Question: which of 13 crystals of space group C2/m reaches a volume per atom of 41.2 Å³, to within 1.0 Å³? Candidates are run one after another with r2SCAN in the unnamed plane-wave code.

The mean atomic mass is already known for every candidate and is listed below.

| candidate | mean atomic mass (u) |
|---|---|
| MgAs2O6 | 30.0 |
| Pd5Si3Ge2 | 76.2 |
| SnCO4 | 32.5 |
| Y2Si2Se7 | 71.5 |
| Cs2BiSbTe4 | 138.4 |
| Ti3Pb2O8 | 52.8 |
| ZrHfTiN3 | 59.9 |
| Ba4NbSbS8 | 72.9 |
| BaCa5 | 56.3 |
| V3CN2 | 32.1 |
| ZrTiZn2O6 | 36.6 |
| Sr4TaRhO8 | 54.5 |
| Ba3MoO6 | 60.4 |

For crystals of space group C2/m, earlier results point to a rule: a higher mean atomic mass usually means a larger volume per atom. That guides the choice of candidates.

First up is Y2Si2Se7. Its volume per atom comes out at 28.4 Å³. Since that is too low, we pick Pd5Si3Ge2, whose mean atomic mass is higher at 76.2 u. Its result is 15.8 Å³. With Pd5Si3Ge2, the result moved away from the target instead of toward it. The mean atomic mass isn't all that counts, so we go on with the search. Since that is too low, we pick Cs2BiSbTe4, whose mean atomic mass is higher at 138.4 u. Its result is 40.7 Å³. That fits, so the search stops with this crystal.